To identify which of 13 crystals that contain tungsten has a density of states near the Fermi level of 0.21 states/eV per atom within 0.03 states/eV per atom, we calculate the candidates one at a time with mBEEF in VASP.

We collect the mean nearest-neighbour distance of the candidates, taken from earlier calculations, in the following table.

| candidate | mean nearest-neighbour distance (Å) |
|---|---|
| IrWO4 (Cmmm) | 1.965 |
| Ta3W2 (I4/mmm) | 2.747 |
| W2P3 (P-6m2) | 2.309 |
| NbAl2W5 (P-4m2) | 2.546 |
| Cu7W (Fm-3m) | 2.577 |
| WSi2 (I4/mmm) | 2.580 |
| WMo3 (Immm) | 2.713 |
| Al3W (I4/mmm) | 2.684 |
| Rh7W (Fm-3m) | 2.683 |
| Zr2WSi2 (P4/mbm) | 2.543 |
| TiAl2W5 (P-4m2) | 2.535 |
| NbW (Cmmm) | 2.762 |
| TiTaW2 (Heusler) | 2.741 |

The choice follows a trend from earlier results for crystals that contain tungsten: those with a larger mean nearest-neighbour distance mostly show a higher density of states near the Fermi level.

1. For Al3W, the first candidate, we obtain a density of states near the Fermi level of 0.68 states/eV per atom.
2. To bring the value down, we select W2P3, whose mean nearest-neighbour distance of 2.309 Å is smaller, and obtain 0.22 states/eV per atom.

This crystal meets the requirement, and no further candidates need checking.